I want to know at what strain along [11-20] under uniaxial stress the mean nearest-neighbour distance of Sc5Al2N7 (R-3m) comes to 2.1683 Å, within 0.0020 Å, and I determine this from PBE calculations run in Quantum ESPRESSO 7.5. My runs are limited to 0, +1.5, +3 and +4.5 %.

At 0 % the result is 2.1848 Å.

The first run was at the end of the setting range, and its value was too high. With only one direction left, I moved to +1.5 %, which gave 2.1676 Å.

This value is acceptable, and I stopped the search.

By interpolation, the setting for exactly 2.1683 Å is close to +1.44 %.